Which share of Al replaced by Sc gives AlN (zinc blende) a density of 3.32 g/cm³, to within 0.01 g/cm³? This is determined by calculations with PBE in VASP. No settings other than 0, 25, 50, 75 and 100 % can be run.

Starting at 100 % gives 3.34 g/cm³. Too high at the extreme setting, so the next run moves inward. At 50 % the result is 3.30 g/cm³. A straight line through the last two runs reaches the target at about 75 %. The nearest available setting is 75 %, which gives 3.32 g/cm³. This is within the tolerance, and the search ends after three runs.